Search over biaxial strain in the (010) plane for a set strain normal to the plane in Si3Ge4Sn (Amm2)

This entry looks for the biaxial strain in the (010) plane at which Si3Ge4Sn (Amm2) has a strain normal to the plane of -0.5 %, within 0.1 %. The runs use PBE in GPAW 26.7.0. The choice of setting is limited to -2.4, -1.2, +1.2 and +2.4 %.

First run: 0.6 % at -1.2 %.

A value that is too high calls for a change of setting. It is known that a crystal that is stretched in a plane usually gets thinner across it. This points to +1.2 %. With +1.2 %, the value is -0.5 %.

This lies close enough to the target of -0.5 %. The search stops after two runs.